The mean nearest-neighbour distance of Zn3Al2Ge3N8 (Cmm2) depends on the pressure. The setting at which it reaches 1.8563 Å, within 0.0010 Å, is located here by calculations with PBEsol in VASP. Only the settings 0, 2.5, 5 and 7.5 GPa are accessible to calculation.

The initial run is made at 5 GPa. It gives 1.8427 Å. The next run uses 0 GPa and gives 1.8569 Å. This setting was chosen because the value so far was too low, and pressure usually brings the atoms closer together. It agrees with the target of 1.8563 Å within the tolerance, which concludes the search. If one interpolates between the runs, the setting for exactly 1.8563 Å is about 0.21 GPa.